## Control of the share of O replaced by N to set the lattice parameter c of In2Si2O7 (C2/m)

Calculations with PET-OMat-S (UPET) are used to find the share of O replaced by N that brings the lattice parameter c of In2Si2O7 (C2/m) to 4.7939 Å, within 0.0040 Å. Calculations are available only at the following settings: 0, 4.76, 7.14 and 14.29 %.

At 4.76 %, the initial calculation yields 4.7801 Å. Too low. To determine the trend, a second run is made at 7.14 %, yielding 4.7946 Å. With this result inside the tolerance, the search concludes after two runs. Interpolation between runs gives exactly 4.7939 Å at about 7.03 %.